Calculations with PBE in VASP, one candidate at a time, look for a substitution energy of −1.82 eV within 0.20 eV among 15 aluminium-doped crystals.

From previous calculations, the candidates have the following changes in volume per atom:

\begin{tabular}{lrrr}
\hline
candidate & crystal structure & defect & change in volume (\%) \\
\hline
CdSiH6 & R-3 & Al-doped, cell of 32 atoms & -0.1 \\
Si & diamond & Al-doped, cell of 32 atoms & 0.8 \\
Si3N4 & I-43d & Al-doped, cell of 28 atoms & 1.5 \\
MoSn3S8 & R-3m & Al-doped, cell of 24 atoms & -2.5 \\
Zn2SeS & P-4m2 & Al-doped, cell of 32 atoms & 1.6 \\
SiC & wurtzite & Al-doped, cell of 36 atoms & 0.9 \\
ScGaN2 & R-3m & Al-doped, +1\% biaxial strain in the (0001) plane, cell of 28 atoms & -0.3 \\
TiSi & Pnma & Al-doped, cell of 32 atoms & 0.8 \\
VSiC2 & P3m1 & Al-doped, cell of 36 atoms & 0.7 \\
BaLaGaO4 & P2\_12\_12\_1 & Al-doped, cell of 28 atoms & -0.8 \\
IrSi & Pnma & Al-doped, cell of 32 atoms & -0.2 \\
Si2SnO6 & C2 & Al-doped, cell of 36 atoms & -0.1 \\
Pd6Si2Ge & P3 & Al-doped, cell of 27 atoms & 0.4 \\
MnSiO4 & Cmmm & Al-doped, cell of 36 atoms & -0.4 \\
Mg4Si3SnN8 & C2 & Al-doped, cell of 32 atoms & 1.5 \\
\hline
\end{tabular}

Among aluminium-doped crystals, those with a larger change in volume per atom have mostly had a higher substitution energy in earlier results, which guides the search. Al-doped Zn2SeS first. Its substitution energy comes out as 0.81 eV. Above the target, so a smaller change in volume per atom is tried next. Al-doped IrSi, at −0.2 %, gives 0.12 eV. The value is above the target, so the next candidate has a smaller change in volume per atom. This is Al-doped BaLaGaO4 (−0.8 %), which gives −2.82 eV. By a straight line through the last two results, the target lies near a change in volume per atom of −0.6 %. Al-doped MnSiO4, at −0.4 %, comes nearest and gives −2.25 eV. Since the result falls short, the next pick has a larger change in volume per atom: Al-doped ScGaN2 at −0.3 %, yielding −2.13 eV. Search ended without a match after five runs. The results so far and the search rule place the wanted change in volume per atom between −0.3 % and −0.2 %, but no untried candidate falls in that range. Closest result: Al-doped ScGaN2, with −2.13 eV.